I searched for the pressure at which the volume per atom of HfSi3Ge2C2 (P3m1) comes to 15.0 Å³, with a tolerance of 0.1 Å³, running PBE in GPAW 26.7.0. Keep in mind that I can only compute at 0, 4, 8, 12 and 16 GPa.

I started at 12 GPa and got 13.9 Å³. The result so far is too low, and pressure lowers the volume per atom. That points to 8 GPa, and the run there gave 14.2 Å³. The straight line through the last two results hits the target around -2.7 GPa. The closest setting is 0 GPa, and that gives 15.0 Å³. This is close enough to 15.0 Å³, so no further runs were needed.

To sum up, here is each run in the sequence I carried them out:

| pressure (GPa) | volume per atom (Å³) |
|---|---|
| 12 | 13.9 |
| 8 | 14.2 |
| 0 | 15.0 |